Finding the share of Mg replaced by Cd that gives Mg5ZnO6 (C2/m) a set lattice parameter a

At which share of Mg replaced by Cd does the lattice parameter a of Mg5ZnO6 (C2/m) come to 13.757 Å, within 0.070 Å? We find out with PBE in VASP. The runs exist for 0, 40, 60, 80 and 100 %, and for no other settings.

The search starts at 60 %, with a result of 14.063 Å. This is above the target. We do not yet know the direction, so a second run at 100 % follows. It yields 14.529 Å. Fit a straight line to the last two points. It predicts the target at about 34 %. At 40 %, the nearest setting, we obtain 13.709 Å. That is close enough to 13.757 Å, and we stop here after three runs.

The table below gives the runs in the sequence they were made.

| share replaced (%) | a (Å) |
|---|---|
| 60 | 14.063 |
| 100 | 14.529 |
| 40 | 13.709 |